Using VASP 6.6.1 at the HSEsol level, we search for the thickness of a film with (111) faces that brings the electron affinity of Rb2PdCl6 (Fm-3m) to 5.30 eV within 0.01 eV. The structures used here come from relaxations with r2SCAN. The accessible settings are limited to 5.7, 11.4, 17.1 and 22.8 Å.

A first calculation at 17.1 Å returns 5.28 eV. Below target after one run, the search continues at 11.4 Å, with a result of 5.21 eV. Reversing direction, we run at 22.8 Å and obtain 5.31 eV. This lies within the tolerance of the target, so the search ends after three runs.